MACE-MPA-0 calculations in MACE 0.3.16 are used to find the biaxial strain in the (001) plane at which the density of La2AlRuO6 (I4/m) equals 7.040 g/cm³ to within 0.009 g/cm³. Runs are available at -0.75, 0, +0.75 and +1.5 % and at no other settings.

The first run, at 0 %, gives 6.977 g/cm³. The value obtained so far is too low. Since stretching a crystal usually lowers its density, the next run uses -0.75 %, which gives 7.035 g/cm³. The result is close enough to the target of 7.040 g/cm³, and no further runs are needed.